A crystal with a bulk modulus of 45.8 GPa, within a tolerance of 10.0 GPa, is sought among 13 crystals of space group R-3m. Calculations are performed one crystal at a time, with PBE in the unnamed code.

Values of mean nearest-neighbour distance from earlier calculations are given for all candidates in the following table.

| candidate | mean nearest-neighbour distance (Å) |
|---|---|
| MnO | 2.22 |
| MgPb | 3.20 |
| GeSn | 2.66 |
| Cs2BrCl | 3.59 |
| Cr7W6 | 2.53 |
| FePd | 2.68 |
| TiNbAl2Ru4 | 2.64 |
| Al4NiAg3 | 2.74 |
| RbKCu2O3 | 2.17 |
| Sb | 2.95 |
| RuMoN2 | 2.15 |
| In4AuPt | 2.81 |
| TiTaN2 | 2.16 |

Earlier results for crystals of space group R-3m show that those with a larger mean nearest-neighbour distance mostly have a lower bulk modulus. This is used to guide the choice of candidates. A first calculation for Al4NiAg3 gave a bulk modulus of 103.4 GPa. Since the value was above the target, In4AuPt was tried next, with a larger mean nearest-neighbour distance of 2.81 Å. The result was 68.8 GPa. To bring the value down, the search moved to a larger mean nearest-neighbour distance: MgPb, with 3.20 Å, gave 37.3 GPa. The value falls within the tolerance, so the search was stopped at this crystal.